Target: band gap of Ga3AsP2 (Cc) equal to 2.255 eV, tolerance 0.020 eV. Variable: biaxial strain in the (001) plane. Method: GLLB-SC. Program: GPAW. Structures used in these calculations had been relaxed with PBEsol. Runs are available only at the following settings: -3, -2, -1 and 0 %.

Starting at 0 %, the result is 2.294 eV. The first run used a setting at one end of the available range and gave a value above the target. Only settings on one side remain. The next run uses −2 % and gives 2.137 eV.

With the target between the values at −2 % and 0 %, the setting −1 % is tried. It gives 2.244 eV. The result agrees with the target of 2.255 eV within the tolerance. The search is complete after three runs.